**Effect of share of O replaced by H on the maximum gap near the Fermi level of ZnO (zinc blende)**

At which share of O replaced by H does the maximum gap near the Fermi level of ZnO (zinc blende) reach 2.5 eV, within 0.1 eV? Calculations with r2SCAN in GPAW answer this question. Only the following settings are available for the runs: 0, 6.25, 12.5 and 25 %.

With the first setting, 6.25 %, the value is 1.7 eV. Since the value is too low and the direction is not yet known, a second run follows at 12.5 %, giving 2.1 eV. The last step went the right way but not far enough, so the next run is at 25 %, further on. It gives 2.5 eV. This lies within the tolerance, and the search ends here.

For reference, the complete set of runs is tabulated here in chronological order.

```
share replaced (%)  max. gap near the Fermi level (eV)
6.25                                               1.7
12.5                                               2.1
25                                                 2.5
```